The question here is what biaxial strain in the (0001) plane brings the volume per atom of TaMoSeS3 (P3m1) to 19.115 Å³, within 0.020 Å³. Runs with r2SCAN+D3(BJ) in VASP 6.6.1 are used to find it. Within this data set, results can only be looked up at -0.5, 0, +0.5 and +1 %.

At 0 %, the first calculation gives 19.277 Å³.

The value so far is too high. Since stretching a crystal usually gives it more volume, the next run uses -0.5 %, which gives 19.122 Å³.

This is within the tolerance, and the search ends after two runs.